## Finding a crystal with a given formation energy among crystals that contain gallium

The search covers 11 crystals that contain gallium. The goal is a formation energy within 0.04 eV/atom of −1.42 eV/atom, computed with PET-OMAD-S in UPET for one candidate after another.

The candidates and their known mean atomic masses:

| candidate | structure | mean atomic mass (u) |
|---|---|---|
| Al2GaSb2As | P3m1 | 73.7 |
| GaInBAs3 | P3m1 | 70.0 |
| AlGaBi2 | P3m1 | 128.7 |
| GaIn4Sb3As2 | Cm | 104.4 |
| Ga2InP3 | I-4m2 | 57.9 |
| Ti3GaN4 | Pm-3m | 33.7 |
| Ga2AsP | P2_13 | 61.3 |
| Ga2In3P5 | I-4m2 | 63.9 |
| GaBSbP | R3m | 58.3 |
| Sr6GaP5 | P6_3/mcm | 62.5 |
| YGaN2 | Cm | 46.7 |

Earlier calculations on crystals that contain gallium show mean atomic masses and formation energies rising mostly together: a higher mean atomic mass tends to come with a higher formation energy. The search relies on this.

For GaBSbP, the first candidate, the calculated formation energy is −0.05 eV/atom. The last result is above the target, so YGaN2 follows, whose mean atomic mass of 46.7 u is lower. It yields −0.97 eV/atom. By a linear estimate, the target corresponds to a mean atomic mass of about 41.0 u. The next candidate is Ti3GaN4, nearest at 33.7 u, which gives −1.43 eV/atom. This crystal is the match, and the search concludes.